The question addressed here is which pressure brings the mean nearest-neighbour distance of CoCuAu2 (C2/m) to 2.6586 Å, to within 0.0030 Å, and it is answered by a series of PBEsol calculations with GPAW 26.7.0. The setup permits computations at 0, 3, 6 and 12 GPa, and no further settings are included in the series.

We begin at 0 GPa, where the calculation yields 2.6671 Å.

As the current result is too high and pressure usually brings the atoms closer together, the search continues on the side this indicates, with 3 GPa. That run gives 2.6536 Å.

The search ends without a setting that satisfies the tolerance. Settings 0 GPa and 3 GPa are neighbours and their results enclose the target of 2.6586 Å, yet both miss it by more than allowed. Interpolating linearly between them places the target near 1.9 GPa, while the closest actual result, 2.6536 Å, belongs to 3 GPa.